Search over biaxial strain in the (111) plane for Ir2Pb2O7 (Fd-3m). Goal: mean nearest-neighbour distance 2.045 Å ± 0.001 Å. Each run uses PBEsol in VASP. The available settings are limited to -1, 0, +1 and +2 %.

At 0 % the result is 2.053 Å. The result so far is too high, and stretching a crystal usually moves its atoms apart. This points to -1 %, which gives 2.045 Å. This is within tolerance. The search ends.